Find the biaxial strain in the (0001) plane that brings the birefringence of YAlO3 (R-3c) to -0.0506 within 0.0004. Calculations use PBEsol in VASP. The runs are restricted to -0.5, 0, +0.5 and +1 %, and no other settings are available.

Starting at 0 %, the calculation gives -0.0478. The value is above the target. With a single run the direction is unknown, so we try +1 %, which gives -0.0534. A straight line through the last two runs reaches the target at about +0.50 %. The nearest available setting is +0.5 %, which gives -0.0505. The result agrees with the target of -0.0506 within the tolerance, so no further runs are needed.